**Screening crystals that contain yttrium for a target band gap**

We seek a crystal with a band gap of 3.74 eV, within 0.20 eV, among 8 crystals that contain yttrium. Each candidate is calculated in turn with PW91, using FLEUR. The crystal structures were relaxed beforehand with r2SCAN.

The mean atomic mass is already known for every candidate. The table below lists it.

| candidate | structure | mean atomic mass (u) |
|---|---|---|
| YAl2 | cubic Laves | 48 |
| YIr2 | cubic Laves | 158 |
| Y3ScO6 | P3m1 | 41 |
| YPd2Sb2 | P4/nmm | 109 |
| Y3ScO6 | Cmc2_1 | 41 |
| Y3ScO6 | R-3 | 41 |
| YSc3Al2N6 | P3m1 | 30 |
| Y4AsClO4 | P2/m | 53 |

Earlier work on crystals that contain yttrium links the mean atomic mass to the band gap inversely. Where the mean atomic mass is higher, the band gap mostly falls. This guides the selection. First, YIr2 is examined. Its band gap is 0.00 eV. Too low a value calls for a lower mean atomic mass. The candidate YAl2, with 48 u, is calculated next and gives 0.00 eV. The value falls short of the target, so the search moves to a lower mean atomic mass. The next candidate, Y3ScO6 (P3m1), has 41 u. It yields 3.66 eV. This is the crystal that was looked for. No further candidate needs to be examined.